What pressure puts the volume per atom of LiCu2Si (Heusler) at 10.512 Å³? Within 0.070 Å³ is good enough. We try settings one by one with r2SCAN in VASP 6.6.1. The choices are 0, 5, 10, 15 and 20 GPa. Those are the only settings we can run.

Start with 0 GPa. It comes out at 11.590 Å³.

So far the value is too high. We know that pressure lowers the volume per atom. So the next setting is 10 GPa. It gives 10.793 Å³.

A linear estimate from the last two runs says about 13.5 GPa. Closest available is 15 GPa. It gives 10.489 Å³.

That is within the tolerance. We stop here.